### Finding the strain along [0001] under uniaxial stress that gives Al4C3 (R-3m) a desired mean nearest-neighbour distance

At which strain along [0001] under uniaxial stress does the mean nearest-neighbour distance of Al4C3 (R-3m) come to 1.959 Å, within a tolerance of 0.002 Å? To answer this, a series of PBEsol calculations was run in VASP. Calculations are available only at -2, -1, 0, +1 and +2 %, so the answer can be given only in terms of these settings.

The search begins at 0 %, where the calculation yields 1.966 Å.

The present value is too high. Given that stretching a crystal usually moves its atoms apart, the appropriate step is towards -1 %, and the run at that setting returned 1.958 Å.

Since this agrees with the target of 1.959 Å within the tolerance, no further runs are needed.

Interpolation between the calculated points places the setting for exactly 1.959 Å at about -0.87 %.